Finding the strain along [100] under uniaxial stress that gives Ba2ZrTiO6 (Amm2) a chosen mean nearest-neighbour distance

The question here is at which strain along [100] under uniaxial stress the mean nearest-neighbour distance of Ba2ZrTiO6 (Amm2) reaches 2.139 Å, within 0.001 Å. I answered it with PBE calculations in VASP. Results can be computed for -1, -0.5, 0, +0.5 and +1 %, but not for any other setting.

A first run is made at 0 %. It gives 2.143 Å. So far the result is too high. Since stretching a crystal usually moves its atoms apart, the next setting should be -0.5 %. The run with -0.5 % gives 2.141 Å.

Following a straight line through the last two points, the target lies near -1.00 %. The next run is therefore at -1 %. It gives 2.139 Å. The target is met at -1 %. The value there is 2.139 Å. The whole search used three runs.